**Searching among crystals of space group I4mm for a target band gap**

This section identifies a crystal among 13 crystals of space group I4mm whose band gap equals 1.84 eV within 0.10 eV. Each candidate is calculated in turn with WC in Quantum ESPRESSO 7.5. All calculations use structures that we first relax with PBEsol.

The following table gives the known mean atomic mass of each candidate.

```
candidate         mean atomic mass (u)
BaNi2AsP                            72
TiNbCu3                             66
Sr2ZrTi2SnPb2O12                    54
Na4Zn4SiSe2C                        46
ZrTiPb2O6                           65
HfTa2Nb2N5                          80
TaVS5                               56
LaYMgO4                             45
LaMgScO4                            39
MoSiGe                              66
ScAlGaN3                            31
BaTi2PbO6                           54
HfNb2Mo2N5                          63
```

The choice of candidates follows a trend seen in earlier results for crystals of space group I4mm. In these, a higher mean atomic mass usually comes with a smaller band gap.

The first candidate is LaYMgO4, whose band gap comes out at 2.70 eV. A higher mean atomic mass should lower the result, so we calculate Sr2ZrTi2SnPb2O12, with 54 u, and find 1.81 eV. This crystal fulfils the criterion, which concludes the search.